### Tuning the band gap of Mg4TeSe3 (Cm) by thickness of a film with (010) faces

This search determines the thickness of a film with (010) faces that brings the band gap of Mg4TeSe3 (Cm) to 3.57 eV, within 0.01 eV. Calculations use HSE06+D3(BJ) and are performed in VASP. The geometries are those obtained from an earlier relaxation with PBEsol. Runs are available only at the following settings: 4.3, 6.5, 8.6 and 10.8 Å.

Run 1, at 10.8 Å: 3.49 eV. First run: boundary setting, value too low. Consequently only one direction is open. The next run, with 8.6 Å, returns 3.55 eV. Moving further in the same direction, to 4.3 Å, gives 3.85 eV. The target lies between the results at 4.3 Å and 8.6 Å. The next run is at 6.5 Å, which lies between them, and gives 3.57 eV. The result agrees with the target of 3.57 eV within the tolerance. The search is complete after four runs.